# The Fermi velocity of crystals of the CsCl type: a screening for a specified value

This search aims to identify, among 11 crystals of the CsCl type, one whose Fermi velocity equals 4.822 ×10⁵ m/s within 0.200 ×10⁵ m/s. The Fermi velocity of each candidate is computed individually with SCAN in GPAW 26.7.0. Prior to these calculations, the structures had been relaxed with PBE.

The candidates are listed below together with their mean atomic mass, which is known in advance.

| candidate | mean atomic mass (u) |
|---|---|
| AlCo | 43.0 |
| CoPt | 127.0 |
| FeCo | 57.4 |
| LuHg | 187.8 |
| TiCo | 53.4 |
| LuAu | 186.0 |
| FePd | 81.1 |
| LuMg | 99.6 |
| TiAl | 37.4 |
| FeNi | 57.3 |
| LaHg | 169.8 |

Among crystals of the CsCl type, earlier results indicate that a higher mean atomic mass mostly goes with a higher Fermi velocity. The search uses this as a guide. For FeNi, the first candidate, the result is 3.235 ×10⁵ m/s. The result lies below the target. Moving to a higher mean atomic mass, the next candidate is LuMg (99.6 u), which gives 4.162 ×10⁵ m/s. A straight line through the last two results puts the target at a mean atomic mass of about 129.7 u. Of the remaining candidates, CoPt comes closest (127.0 u), and it gives 4.844 ×10⁵ m/s. This lies within the tolerance, and the crystal is accordingly the one being looked for.